Pressure required for a given lattice parameter a in FeC5O5 (C2/c)

The search determines the pressure at which the lattice parameter a of FeC5O5 (C2/c) reaches 11.033 Å to within 0.030 Å, using rVV10 calculations in the unnamed code. Values exist only at 0, 1.5, 3 and 4.5 GPa, with no intermediate settings.

Initially, at 0 GPa, the value is 11.530 Å. With the current value too high, the search moves to 1.5 GPa, because pressure usually shortens the lattice parameters. This setting gives 11.204 Å. A further step, to 3 GPa, yields 11.026 Å. This meets the target within the tolerance and concludes the search. The exact target of 11.033 Å corresponds, by interpolation, to about 2.94 GPa.